A worked example: thickness of a film with (11-20) faces and the ionisation energy of Al2PN (P3m1)

For Al2PN (P3m1), we look for the thickness of a film with (11-20) faces that gives an ionisation energy of 5.40 eV (within 0.03 eV). Calculations with PBEsol in Quantum ESPRESSO will tell us. Our choice is limited to 3.5, 5.2, 6.9 and 8.6 Å. Any other setting is outside what we can compute.

Run one, at 8.6 Å, gives 5.05 eV. We started at the extreme setting. The value was too low. So we can only move in one direction, and 6.9 Å comes next. It gives 5.32 eV. We are closer, yet not there. Going further, to 5.2 Å, we get 5.39 eV. This is close enough to the target of 5.40 eV. We stop here.